Search of films that contain nitrogen for a specified value of ionisation energy

Among 9 films that contain nitrogen, which one has an ionisation energy of 5.43 eV, to within 0.07 eV? Candidates are calculated one after the other with LDA in Quantum ESPRESSO 7.5. All calculations were performed on structures that had been relaxed beforehand with r2SCAN. The table below lists the previously calculated band gap for each of the candidates.

| candidate | crystal structure | film | band gap (eV) |
|---|---|---|---|
| GaB2N3(100) | Imm2 | 8.2 Å | 2.05 |
| ScAl2InN4(11-20) | P3m1 | 8.3 Å | 1.44 |
| Al3AsPN(11-20) | P3m1 | 3.7 Å | 1.60 |
| Ca2BrN(11-20) | R-3m | 5.5 Å | 0.48 |
| AlBN2(010) | Cm | 6.7 Å | 2.07 |
| Sc3InN4(100) | I4/mmm | 4.5 Å | 1.30 |
| TaNO(001) | P2_1/c | 10.3 Å | 1.80 |
| CsCN(010) | Amm2 | 8.6 Å | 4.32 |
| CsCSN(100) | Pnma | 15.9 Å | 4.04 |

In earlier results for films that contain nitrogen, those with a larger band gap have mostly shown a higher ionisation energy. The search makes use of this relation when selecting candidates. Starting with GaB2N3(100), the result obtained is 6.10 eV. As the result is too high, a candidate with a smaller band gap is taken next. For ScAl2InN4(11-20) (1.44 eV), the calculation gives 5.06 eV. The straight line through the two latest results reaches the target at a band gap near 1.66 eV. Al3AsPN(11-20), whose band gap of 1.60 eV is the closest among those left, gives 5.72 eV. No candidate remains to be evaluated within the expected interval. The results obtained and the selection rule place the band gap of the wanted crystal between 1.44 eV and 1.60 eV, and no untried candidate lies there. The nearest value found was 5.72 eV, for Al3AsPN(11-20).